At what strain along [010] under uniaxial stress is the volume per atom of In6Se7 (P2_1/m) equal to 25.475 Å³, within 0.020 Å³? PBEsol calculations in VASP 6.6.1 give the answer. The search is limited to -1.6, -0.8, 0, +0.8 and +1.6 %, as runs at other settings are not possible.

Starting at 0 % gives 25.327 Å³.
+1.6 % comes next, because stretching a crystal usually gives it more volume and the value so far is too low. It gives 25.476 Å³.
This is within the tolerance of the target, so the search ends.